# Finding the pressure that gives PtMo3 (Pm-3n) a target density of states near the Fermi level

The aim is to find the pressure at which PtMo3 (Pm-3n) has a density of states near the Fermi level of 0.90 states/eV per atom (tolerance 0.01 states/eV per atom). Calculations were run with mBEEF in VASP. The available settings are limited to 0, 5, 10 and 20 GPa.

At 10 GPa, the starting point, the result is 0.95 states/eV per atom. Too high so far. To establish the direction, a second point is taken at 0 GPa, which yields 1.00 states/eV per atom.

Drawing a straight line through the last two results puts the target near 20.0 GPa. At 20 GPa, the nearest setting available, the value is 0.90 states/eV per atom. The value is accepted, being within the tolerance, and the search ends.